Which of 8 crystals of space group P6_222 has a density of 3.9 g/cm³, within 0.3 g/cm³? We calculate the density for one candidate at a time, with AM05 in VASP. We start from the mean atomic mass, which is known for all candidates:

```json
[
  {"candidate": "CO2", "mean atomic mass (u)": 14.7},
  {"candidate": "GeO2", "mean atomic mass (u)": 34.9},
  {"candidate": "WC2", "mean atomic mass (u)": 69.3},
  {"candidate": "TiO2", "mean atomic mass (u)": 26.6},
  {"candidate": "SiO2", "mean atomic mass (u)": 20.0},
  {"candidate": "SnO2", "mean atomic mass (u)": 50.2},
  {"candidate": "TaAl2", "mean atomic mass (u)": 78.3},
  {"candidate": "MoSn2", "mean atomic mass (u)": 111.1}
]
```

Earlier results hold a useful hint for crystals of space group P6_222. Those with a higher mean atomic mass tend to have a higher density. So the mean atomic mass guides the search.

We begin with TiO2 and obtain 2.2 g/cm³.

The result is too low. A crystal with a higher mean atomic mass should help. We choose GeO2, at 34.9 u, and get 3.5 g/cm³.

This is too low. So we pick a crystal with a higher mean atomic mass: SnO2, with 50.2 u. It gives 3.7 g/cm³.

This is the crystal we want. It took three runs to find it.